The aim was to find the strain along [0001] under uniaxial stress for which the band gap of Al3InN4 (P3m1) equals 2.44 eV within 0.01 eV. All runs used LAK in VASP. These calculations were performed on structures relaxed earlier with PBEsol. Calculations are available only at the following settings: -3.6, -2.4, -1.2 and 0 %.

We began at 0 %, which yields 2.14 eV. A value below the target at the limiting setting restricted the search to the settings on the opposite side. Accordingly, -1.2 % was chosen for the second run, and it gave 2.25 eV. The straight line through the last two points meets the target at roughly -3.3 %. We therefore ran -3.6 %, the nearest available setting, and obtained 2.44 eV. The result is within the tolerance, so no further runs were required.